Here we search for the biaxial strain in the (001) plane that gives MgZn2O3 (Cmc2_1) a density of 4.803 g/cm³, within 0.010 g/cm³. Each run is a calculation with PET-MAD-S 1.6 in UPET. For this question, the runs are limited to -3, -1.5, 0, +1.5 and +3 %. Other settings cannot be computed here.

Our first run is at +3 %. It gives 4.664 g/cm³. So far the value is too low. Here some physics helps: stretching a crystal usually lowers its density. Following that, we try +1.5 % and get 4.700 g/cm³. With a straight line through the two latest results, we expect the target near -2.8 %. The nearest setting we have is -3 %, and there we get 4.915 g/cm³. A straight line through the last two runs reaches the target at about -0.7 %. The nearest setting available is 0 %, and it gives 4.759 g/cm³. A linear estimate based on the last two runs points to about -0.8 %. At -1.5 %, the nearest available setting, the result is 4.832 g/cm³. Neither -1.5 % nor 0 % gets within the tolerance, even though the target of 4.803 g/cm³ lies between their results and no setting lies between them. We take -1.5 % as the closest, with 4.832 g/cm³. For a rough idea, a straight line between the two results meets the target at about -0.9 %.